## Screening of crystals of space group Cmmm for a target volume per atom

Calculations with revPBE in SIESTA are made, candidate by candidate, to find which of 13 crystals of space group Cmmm reaches a volume per atom of 10.75 Å³ within 0.30 Å³. The mean atomic mass is already known for each candidate and is listed below.

| candidate | mean atomic mass (u) |
|---|---|
| SiGeO4 | 27 |
| TiGeO4 | 31 |
| HfSiO4 | 45 |
| NbW | 138 |
| ZrGeO4 | 38 |
| HfGeO4 | 53 |
| FeNiF4 | 32 |
| ZrSi | 60 |
| Ta3WO8 | 71 |
| HfTi3N4 | 47 |
| MnFeF4 | 31 |
| NbWO4 | 57 |
| CaCuPt4 | 147 |

Earlier results for crystals of space group Cmmm show that those with a higher mean atomic mass mostly have a larger volume per atom. For crystals of space group Cmmm, this is used to guide the choice.

For ZrGeO4, the first candidate, a volume per atom of 11.79 Å³ is obtained. With the result too high, SiGeO4 is calculated next, as its mean atomic mass of 27 u is lower. The value obtained is 9.12 Å³. The last two results, joined by a straight line, point to a mean atomic mass of about 34 u. The candidate FeNiF4, with 32 u, lies closest and gives 12.52 Å³. A lower mean atomic mass is sought because the last value is too high. The candidate TiGeO4 (31 u) is taken and gives 10.56 Å³. This crystal is therefore the one sought, and the search ends after four runs.